Finding the thickness of a film with (110) faces that gives Ga2GeS (I-42d) a wanted mean nearest-neighbour distance

Question: at what thickness of a film with (110) faces is the mean nearest-neighbour distance of Ga2GeS (I-42d) equal to 2.3939 Å, within 0.0020 Å? Method: r2SCAN calculations with VASP. Keep in mind that runs can be done at 4, 7.9, 11.9 and 15.8 Å and nowhere in between.

We start at 4 Å and get 2.3578 Å. The first result, taken at an end of the range, was too low. That leaves settings on one side only, so we go on with 11.9 Å, which yields 2.4014 Å. Now the target is enclosed by the runs at 4 Å and 11.9 Å. Between them we pick 7.9 Å, which gives 2.3926 Å. That is close enough to the target of 2.3939 Å, and we are done after three runs.

The runs described above appear below in the same order as they were made.

```
thickness (Å)	mean nearest-neighbour distance (Å)
4	2.3578
11.9	2.4014
7.9	2.3926
```